So here's the problem: of 8 crystals that contain yttrium, which one has an effective hole mass of 1.1 mₑ, to within 0.1 mₑ? We'll compute the effective hole mass one candidate at a time, with PBE in SIESTA. We took the structures as relaxed with r2SCAN and then ran the calculations on them.

Earlier calculations give us the band gap for each candidate. They are collected here:

<table>
<tr><th>candidate</th><th>structure</th><th>band gap (eV)</th></tr>
<tr><td>YNbO4</td><td>Cmmm</td><td>2.19</td></tr>
<tr><td>Y2CdSe4</td><td>spinel</td><td>0.63</td></tr>
<tr><td>CaY2Se4</td><td>spinel</td><td>2.18</td></tr>
<tr><td>YAlN2</td><td>P4/nmm</td><td>0.32</td></tr>
<tr><td>YGa2BN4</td><td>P3m1</td><td>1.78</td></tr>
<tr><td>CaY4CdSe8</td><td>F-43m</td><td>1.32</td></tr>
<tr><td>YZrNO2</td><td>Pmma</td><td>0.90</td></tr>
<tr><td>YAl2BiO6</td><td>P-3m1</td><td>2.01</td></tr>
</table>

We can lean on what is known for crystals that contain yttrium. There, those with a larger band gap have mostly shown a larger effective hole mass, and this guides the choice.

For the first run we take CaY4CdSe8 and get 0.5 mₑ. We're under the target, so the next candidate should have a larger band gap. YNbO4 has 2.19 eV, and it comes out at 2.3 mₑ. A straight line through the last two results puts the target at a band gap of about 1.61 eV. Of the crystals left, YGa2BN4 comes nearest with 1.78 eV, and it gives 0.7 mₑ. If we draw a straight line through the last two points, the target sits at a band gap near 1.88 eV. The closest remaining candidate is YAl2BiO6, at 2.01 eV, which gives 1.4 mₑ. We've now done four runs, and it's worth stepping back. The pattern in the results, together with the search rule, points to a band gap between 1.78 eV and 2.01 eV. When we check the candidates we haven't run yet, none of them has a value there. So we stop here without a match, and the closest result remains 1.4 mₑ for YAl2BiO6.